Question: at what pressure does the density of Pb6SeS5 (C2/m) reach 8.111 g/cm³, within 0.030 g/cm³? I answered this with PBEsol calculations in VASP. There are no runs outside 0, 1, 2 and 4 GPa, so intermediate settings cannot be checked.

I began at 0 GPa and got 7.842 g/cm³. The last value is too low, and pressure raises the density. The next setting is therefore 2 GPa, with a result of 8.094 g/cm³. That is close enough to 8.111 g/cm³ to be within the tolerance, so no further runs are needed.